### Target density of states near the Fermi level of AuSn (NiAs type): scan over share of Sn replaced by Y

Calculations with PBEsol in the unnamed plane-wave code were run for AuSn (NiAs type) to find the share of Sn replaced by Y giving a density of states near the Fermi level of 0.359 states/eV per atom, within 0.005 states/eV per atom. Runs were limited to 0, 6.25, 12.5 and 25 %, and the answer was sought among these settings only.

We started at 0 %, which gave 0.340 states/eV per atom. The first result, obtained at the end of the available range, was too low. Only one direction was left to search, and 12.5 % was tried next. It gave 0.385 states/eV per atom. The last two runs, joined by a straight line, pointed to about 5.3 %. The next run was therefore made at 6.25 %, the nearest available setting, and gave 0.357 states/eV per atom. This met the requirement, and no further runs were made.